The search here runs through 12 crystals that contain gallium, looking for a band gap of 1.51 eV within 0.10 eV. Each candidate is calculated in turn with HSE03, using VASP 6.6.1. The structures themselves come from an earlier relaxation with PBEsol. The mean atomic mass of every candidate is already known and is listed below.

```
candidate	mean atomic mass (u)
AlGa2In3As6 (P-4m2)	80.0
Al3GaO6 (R-3)	24.7
AlGaSbN (P3m1)	58.1
AlGaInP3 (P3m1)	50.7
GaSb (wurtzite)	95.7
YScGaN3 (Imm2)	40.9
YGaInN3 (C2/m)	52.6
Ga3InAs4 (P-43m)	78.0
AlGaCu2O4 (P-3m1)	36.0
GaB3SbN3 (R3m)	33.2
AlGaIn2Sb4 (Cm)	101.7
GaI3O9 (P6_3)	45.7
```

Among crystals that contain gallium, a higher mean atomic mass has mostly gone together with a smaller band gap in earlier results, and that pattern guides the search.

Starting with AlGaInP3, the calculation gives 1.81 eV. Too high, then. Next is YGaInN3, whose mean atomic mass of 52.6 u is higher, and it yields 1.49 eV. This crystal fits, and the search ends here.